Setting the Drude plasma energy of Al2Au (antifluorite) through the pressure

Goal: the pressure at which Al2Au (antifluorite) has a Drude plasma energy of 7.811 eV, within 0.007 eV. Calculations with r2SCAN in the unnamed plane-wave code. Runs are possible only at 0, 2.5, 5, 7.5 and 10 GPa.

Beginning at 0 GPa: 7.700 eV.

Since the first run already sat at an end of the range and came out too low, the search can only move the other way. 2.5 GPa gives 7.744 eV.

Still short of the target. Continuing to 5 GPa gives 7.787 eV.

The last two points, joined by a straight line, give about 6.4 GPa. Closest available is 7.5 GPa, giving 7.824 eV.

No match. The target of 7.811 eV sits between the results for the adjacent settings 5 GPa and 7.5 GPa, both outside tolerance. 7.5 GPa is closest with 7.824 eV. A straight line between the two results meets the target at roughly 6.6 GPa.